## Finding the strain along [100] under uniaxial stress that gives Al4SbAs2P (Pmm2) the wanted band gap

This part looks for the strain along [100] under uniaxial stress that gives Al4SbAs2P (Pmm2) a band gap of 0.733 eV, within 0.005 eV. All runs use PBEsol in Quantum ESPRESSO. We can only run the calculation at 0, +0.8, +1.6 and +2.4 %.

At 0 %, the first run gives 0.622 eV. A first run at the outermost setting gave a value that was too low. The only way to go from there is toward the other end, so we tried +1.6 % next and got 0.705 eV. A linear estimate based on the last two runs gives about +2.14 %. The closest available choice is +2.4 %, which yields 0.730 eV. That is within the tolerance, so the search stops here.